Which of 10 crystals that contain germanium has an effective hole mass of 0.5 mₑ, within 0.1 mₑ? We calculate the effective hole mass one candidate at a time with r2SCAN in VASP. The minimum direct gap of each candidate is known from earlier calculations and is listed in the following table.

```
candidate,structure,minimum direct gap (eV)
Mg3CdSi2Ge2N8,P1,3.30
HfGe3O8,C2/m,2.73
CsGeIBr2,Amm2,1.03
HfSi2GeO8,Immm,3.28
LuNbSiGeO8,I-4m2,3.48
Ti2SiGeO8,C2/m,1.59
Mg4Si3GeN8,P1,4.73
RbGeI3,R3m,1.03
Zr4NiPt3Ge4,R3m,1.44
LiAgGeS3,P2_1,2.17
```

Previous results for crystals that contain germanium suggest that their effective hole mass mostly rises with the minimum direct gap, being larger where the minimum direct gap is larger. This relation guided which candidates were tried. The first candidate is LuNbSiGeO8, whose effective hole mass comes out as 4.5 mₑ. With the result too high, the search moves to CsGeIBr2, whose minimum direct gap of 1.03 eV is smaller, and obtains 0.1 mₑ. Following a linear estimate of about 1.25 eV for the minimum direct gap, we choose Zr4NiPt3Ge4, the closest remaining candidate at 1.44 eV, and obtain 0.5 mₑ. Since this result lies within the tolerance, the crystal is the one sought, and no further candidates were needed.